PBE calculations in VASP 6.6.1 are used to find the shear strain between [1-100] and [0001] at which the mean nearest-neighbour distance of Nb4CS2N (P-3m1) equals 2.2861 Å to within 0.0020 Å. Runs are available at 0, +1.2, +2.4 and +3.6 % and at no other settings.

At 0 %, the starting point, the calculation yields 2.3046 Å.

With the first run at a limit of the range and its value too high, the remaining choices all lie on one side. The run at +2.4 % yields 2.2910 Å.

At +3.6 %, the available setting closest to the linear estimate of +3.3 % from the last two runs, the result is 2.2831 Å.

The target of 2.2861 Å is bracketed by the results of the adjacent settings +2.4 % and +3.6 %, and neither result lies within the tolerance. This ends the search without a match. The best available is +3.6 %, with 2.2831 Å, while a straight line between the two results gives about +3.1 % as the setting that would reach the target.